Strain along [0001] under uniaxial stress as a control on the density of states near the Fermi level of Ti2InN (P6_3/mmc)

Using LDA in VASP 6.6.1, we look for the strain along [0001] under uniaxial stress that brings the density of states near the Fermi level of Ti2InN (P6_3/mmc) to 0.564 states/eV per atom, allowing a tolerance of 0.004 states/eV per atom. No settings other than -1.5, 0, +1.5 and +3 % were considered in the runs.

The first run, at 0 %, gives 0.557 states/eV per atom. That falls short of the target. To learn which way the value moves, a second run is made at +1.5 %, yielding 0.518 states/eV per atom. The direction of that step was wrong. Trying −1.5 % on the other side instead, the result is 0.566 states/eV per atom. That result is close enough to the target, so no further runs are needed. In total the search took three runs.